Calculations with PET-OMAD-S in UPET 0.3.1 are carried out at several settings of biaxial strain in the (001) plane in order to determine where the volume per atom of CdCu2SnTe4 (I-42m) reaches 30.016 Å³, within 0.030 Å³. Calculations are available only at the following settings: -1.2, 0, +1.2 and +2.4 %.

A first calculation is carried out at 0 %. It gives 29.585 Å³. At this stage the result is too low. It is known that stretching a crystal usually gives it more volume. The search therefore moves to +1.2 %, where the calculated value is 29.810 Å³. A linear estimate based on the last two results places the target near +2.3 %. The run is made at the closest available setting, +2.4 %, and yields 30.022 Å³. This result is within the tolerance, and the search ends after three runs.